For AlCoNi (P3m1), which biaxial strain in the (10-10) plane gives a mean nearest-neighbour distance of 2.428 Å, within 0.002 Å? Each run is a PBEsol calculation in VASP. Only the following settings are available: -2.25, -1.5, -0.75 and 0 %.

First run: 0 %, giving 2.459 Å. Because stretching a crystal usually moves its atoms apart and the current value is too high, the next setting to try is -0.75 %. This yields 2.443 Å. From the last two runs, a straight line puts the target at about -1.45 %. At -1.5 % the value is 2.428 Å. The target was 2.428 Å. This result is within the tolerance, so the search ends.